The task is to find, among 13 crystals that contain copper, a crystal with a minimum optical phonon frequency of 29 cm⁻¹ within 4 cm⁻¹. We calculate one candidate after another with SevenNet-l3i5, using SevenNet 0.13.0. Earlier calculations give the bulk modulus of each candidate, as listed below.

```
candidate          bulk modulus (GPa)
CoCuPt2 (I-4m2)                   220
Cu9AuSn2 (P3m1)                    87
CuAgGeTe3 (Cm)                     43
LiZr4CuS8 (F-43m)                  74
CoNiCu2 (Cm)                      199
AlCuRu2 (I-4m2)                   207
AlCuIrRu (P4mm)                   212
Cu5AuSn2 (Pmm2)                   101
GaCu6Pb (Pmm2)                     96
CdCuO2 (R3m)                      104
CoCuPt (P3m1)                     259
CrFeCu2Sb2 (P4mm)                  98
Al6CuW (P4/mmm)                   121
```

For crystals that contain copper, earlier results link a higher bulk modulus to a higher minimum optical phonon frequency in most cases, and this guides the choice.

1. The first candidate is GaCu6Pb, and its minimum optical phonon frequency is 53 cm⁻¹.
2. Because the result is too high, we move to a lower bulk modulus and choose CuAgGeTe3 (43 GPa). Its result is 29 cm⁻¹.

The result for CuAgGeTe3, 29 cm⁻¹, meets the target, and we stop after two runs.